Tuning the volume per atom of MnNi2Ge (Heusler) by pressure

The question is at which pressure the volume per atom of MnNi2Ge (Heusler) comes to 11.592 Å³ to within 0.030 Å³. It is answered by calculations with PBEsol in GPAW 26.7.0. The available settings are limited to 0, 2.5, 5, 7.5 and 10 GPa, and each run uses one of these.

The first run is made at 0 GPa and gives 11.720 Å³.

At this stage the result is too high, and pressure lowers the volume per atom. Setting 2.5 GPa is therefore run next. It gives 11.571 Å³. With 11.571 Å³, the run at 2.5 GPa satisfies the target, so the search stops here after two runs.